Which of these 8 crystals of four elements has a minimum direct gap of 4.64 eV, to within 0.20 eV? We work through them one at a time with HSE06@PBE in GPAW 26.7.0. The crystal structures were relaxed beforehand with PBE, not with the method used for these values. The table below lists the mean atomic mass of each candidate, which is already known.

```
candidate    structure  mean atomic mass (u)
NbGaPb2O6       P4/mmm                  67.3
HfSnPb2O6       P4/mmm                  80.8
K4TaSbO6            P3                  46.3
K2NaYF6          Fm-3m                  30.4
GaAuGeSe4          I-4                  93.6
HfGaN2F          P-6m2                  59.0
Rb2Au2I3Cl3       Fmm2                 105.2
CsPH2O4         P2_1/m                  28.7
```

To pick candidates we lean on earlier results for crystals of four elements: those with a higher mean atomic mass mostly have a smaller minimum direct gap. For HfGaN2F, the first candidate, the minimum direct gap is 2.66 eV. Too low. The next candidate is K2NaYF6, with a lower mean atomic mass of 30.4 u, and it gives 8.43 eV. The linear estimate says a mean atomic mass of about 49.2 u. We pick K4TaSbO6, whose mean atomic mass of 46.3 u is the closest available, and obtain 4.32 eV. End of search, three runs in total. To reach 4.64 eV, the crystal would need a mean atomic mass between 30.4 u and 46.3 u, as both the results and the search rule indicate. None of the remaining untried candidates lies there. The closest value we obtained was 4.32 eV, for K4TaSbO6.